**Which strain along [001] under uniaxial stress gives Nb2CN (Pmmn) the wanted uniaxial stress**

To find the strain along [001] under uniaxial stress that gives Nb2CN (Pmmn) a uniaxial stress of −4.122 GPa within 0.800 GPa, I ran PBEsol calculations in VASP. The available settings for runs are -2, -1, +1 and +2 %, and no others.

The first run, at −2 %, gives −8.107 GPa. The value so far is too low. Since more stretching needs more tensile stress, the next run was −1 %, which gave −3.905 GPa. That is close enough to −4.122 GPa, so no further runs are needed. An interpolation between the runs places exactly −4.122 GPa at about −1.05 %.